In this part I wanted to find out at which biaxial strain in the (0001) plane the mean nearest-neighbour distance of HfZn2GeO6 (R3) reaches 1.9623 Å, within 0.0010 Å. To answer this I ran calculations with PET-OMat-S+D3(BJ) in UPET. The settings available to me were -0.8, 0, +0.8 and +1.6 %, and no others.

At −0.8 %, where I began, the value came out as 1.9561 Å.

Because stretching a crystal usually moves its atoms apart, and my value was too low, I tried 0 % next and obtained 1.9622 Å. The result is within the tolerance, which ended the search after two runs.